Using VASP with mBJ, I determine at which biaxial strain in the (110) plane the band gap of HfSiO4 (I4_1/amd) is 7.115 eV, to within 0.010 eV. Before these calculations, I had relaxed the crystal structures with HSE06. I can run the calculations only at the following settings: -2, -1, 0, +1 and +2 %.

I begin with a run at 0 % and obtain 7.069 eV.

Too low so far. Since a single point does not tell me the direction, I run at +1 % as well and obtain 7.006 eV.

I estimate the target at about -0.7 % with a straight line through the previous two runs. Running at -1 %, the nearest setting, I obtain 7.112 eV.

This is within the tolerance, so I stop here.